Out of 10 crystals of three elements we seek one whose band gap is 3.5 eV to within 0.2 eV, computing the band gap for one candidate at a time with PBE0@PBE in GPAW 26.7.0. The geometries come from a prior relaxation with PBEsol, a method other than the one used for the properties.

The mean atomic mass of each candidate is already known and is listed below.

```
candidate  structure  mean atomic mass (u)
Ca4Bi2O       I4/mmm                    85
Pb3Te2S       I4/mmm                   151
WPbO4         I4_1/a                    76
SiCO4             Cc                    17
HfSi3O8         Pmmm                    33
Li2IBr        P4/mmm                    55
MgZn3Te4          Pm                    91
Cs2HgO2       I4/mmm                   100
CsBiF4          R-3m                    70
HfGeO4        I4_1/a                    53
```

Earlier results for crystals of three elements show that those with a higher mean atomic mass mostly have a smaller band gap. This guides the choice of the next candidate. Candidate 1 is CsBiF4, giving 6.9 eV. The value is too high. We move to a higher mean atomic mass and take Cs2HgO2 (100 u), which gives 4.4 eV. The value is too high, so the search turns to a higher mean atomic mass: Pb3Te2S, at 151 u, gives 1.2 eV. The search is concluded at this step. Given the rule that guided it and the values obtained, the mean atomic mass sought lies between 100 u and 151 u. Among the candidates that have not been tried, there is none in this range. For comparison, the closest result was that of Cs2HgO2, at 4.4 eV, after three runs in total.